For ZrPtSi2 (Pmn2_1), we search for the biaxial strain in the (001) plane that gives a volume per atom of 15.46 Å³ within 0.03 Å³. The calculations use MACE-MPA-0 in MACE 0.3.16. Calculations are possible at -3, -1.5, 0, +1.5 and +3 % and at no intermediate or further settings.

At -1.5 %, the first run yields 15.54 Å³. So far the result is too high, and stretching a crystal usually gives it more volume. The search therefore continues with -3 % and obtains 15.46 Å³. This lies within the tolerance of the target, so the search ends.